Which of 10 crystals of two elements had a transverse speed of sound of 2.479 km/s, within 0.080 km/s? To find out, we calculated the transverse speed of sound of one candidate at a time, using PBEsol in Quantum ESPRESSO 7.5. For every candidate, the mean atomic mass was known in advance. It is given in the table below.

| candidate | mean atomic mass (u) |
|---|---|
| AlRh (NiAs type) | 64.95 |
| Fe3N (P-6m2) | 45.39 |
| TiAl2 (Cmcm) | 33.94 |
| VCr (CsCl type) | 51.47 |
| HfAs (rock salt) | 126.71 |
| LiPd (CsCl type) | 56.68 |
| AgBr (rock salt) | 93.89 |
| InN (wurtzite) | 64.41 |
| HgPd3 (Cu3Au type) | 129.96 |
| BaS (rock salt) | 84.70 |

Our choice was guided by earlier results for crystals of two elements. In those, a higher mean atomic mass had mostly come with a lower transverse speed of sound.

1. The search started with InN. The calculation gave 2.784 km/s.
2. This was too high, so next we chose a crystal with a higher mean atomic mass: BaS, whose mean atomic mass is 84.70 u. It gave 2.432 km/s.

Its result fell within the tolerance of the target, and we ended the search after two runs.